### Finding the share of Ta replaced by Cr that gives Ta5NbC6 (Pmmm) a target lattice parameter a

The aim of this search is to find the share of Ta replaced by Cr at which the lattice parameter a of Ta5NbC6 (Pmmm) reaches 3.0493 Å, within 0.0100 Å. Each run is a PET-OMat-S calculation in UPET 0.3.1. The set of settings for which runs can be carried out is fixed to 0, 40, 60, 80 and 100 %.

The starting point is 60 %, and the result there is 3.0840 Å. That is higher than needed. To find out which way to go, a second run is made at 100 %, with the result 2.9526 Å. The runs at 60 % and 100 % bracket the target. A run at 80 %, which lies between them, gives 3.0229 Å. Since 60 % and 80 % are neighbours among the available settings and their results bracket 3.0493 Å without either being within the tolerance, no setting satisfies the search. The best available is 80 %, at 3.0229 Å. Linear interpolation gives about 71 % for the target.